Using VASP 6.6.1 with PBEsol, candidates from 12 crystals of space group C2/m that contain oxygen are calculated one by one until one has a minimum direct gap of 1.15 eV within 0.10 eV. Geometries come from an earlier relaxation with PBE. The table below lists the mean atomic mass of each candidate, which is already known.

```
candidate   mean atomic mass (u)
HfTiO4                      48.4
GaInO3                      46.5
Al2O3                       20.4
Sr2TiSnO6                   43.8
YAlO3                       32.8
Sr4NbBiO8                   55.7
ZrTiO4                      33.8
Ga2O3                       37.5
Cd2As2O7                    44.2
ScInO3                      41.6
HfTi3O8                     37.5
Lu4HfSe4O4                  96.8
```

The choice is guided by earlier results for crystals of space group C2/m that contain oxygen: where the mean atomic mass is higher, the minimum direct gap is mostly smaller.

Starting with Al2O3 gives 4.52 eV. That is too high, so a crystal with a higher mean atomic mass is next: Sr4NbBiO8, whose mean atomic mass is 55.7 u. It gives 1.10 eV. With a result matching 1.15 eV, this crystal is the one looked for. It took two runs.